## Screening films that contain silver for ionisation energy

The aim is a crystal among 15 films that contain silver whose ionisation energy is 5.46 eV, within 0.10 eV. The ionisation energy is obtained with PBE in GPAW for one candidate after another. Earlier calculations give the band gap for every candidate, as listed below.

| candidate | crystal structure | film | band gap (eV) |
|---|---|---|---|
| AlAgSe2(110) | I-42d | 6.4 Å | 1.51 |
| GaAgSbCl(11-20) | R3m | 4.4 Å | 2.05 |
| InAgSe2(110) | I-42d | 10.9 Å | 0.91 |
| Ag2Se(001) | P2_12_12_1 | 7.7 Å | 0.46 |
| ZnAg2SnO4(010) | C2/m | 6.4 Å | 0.45 |
| K3Ag2F5(001) | – | 14 Å, Ag at the surface | 1.68 |
| Cu6Ag2SO3(0001) | – | 12 Å, S at the surface | 0.91 |
| AlAgTeSe(010) | Cc | 4.4 Å | 2.65 |
| Cs2CuAgO2(010) | C2/m | 8.9 Å | 0.86 |
| Li2AgSb(100) | Cmcm | 12.1 Å | 0.38 |
| Al2CuAgO4(11-20) | P-6m2 | 5.8 Å | 1.12 |
| ZnAg2SiSe4(100) | I-4 | 9.0 Å | 1.31 |
| ScAgS2(11-20) | R3m | 3.8 Å | 1.99 |
| SrAgSeF(100) | P4/nmm | 8.4 Å | 0.77 |
| TlAgSe(010) | Pnma | 7.0 Å | 1.11 |

The choice among films that contain silver is guided by earlier results. Within films that contain silver, a larger band gap mostly comes with a higher ionisation energy.

For AlAgTeSe(010), the first candidate, the ionisation energy comes out as 5.94 eV.

With the value too high, the next candidate is GaAgSbCl(11-20), with a smaller band gap (2.05 eV). It yields 5.49 eV.

This is the crystal that was looked for, and the search ends.